The task is to find the strain along [110] under uniaxial stress at which the density of states near the Fermi level of GaCo (CsCl type) reaches 0.55 states/eV per atom, within 0.01 states/eV per atom. This is determined by calculations with WC in Elk 10.4.9. The crystal structures had been relaxed with PBE before these calculations. Runs are limited to -3.6, -2.4, -1.2 and 0 %.

A first calculation at −1.2 % yields 0.62 states/eV per atom. Too high. With a single point the direction is undetermined, so −2.4 % is tried next and gives 0.58 states/eV per atom.

A straight line through the last two runs reaches the target at about −3.3 %. The nearest available setting is −3.6 %, which gives 0.55 states/eV per atom. This is within the tolerance, and the search ends.